At what strain along [0001] under uniaxial stress does Nb7Co6 (R-3m) have a volume per atom of 14.17 Å³, within 0.01 Å³? Calculations with PET-MAD-S 1.6 in UPET 0.3.1 answer this. Of all possible settings, only -1, -0.5, 0, +0.5 and +1 % are covered by calculations.

Starting at 0 % yields 14.23 Å³.
So far the result is too high, and stretching a crystal usually gives it more volume. The search therefore moves to -1 %, which gives 14.17 Å³.
Here the result is close enough to 14.17 Å³ to fall within the tolerance, which ends the search.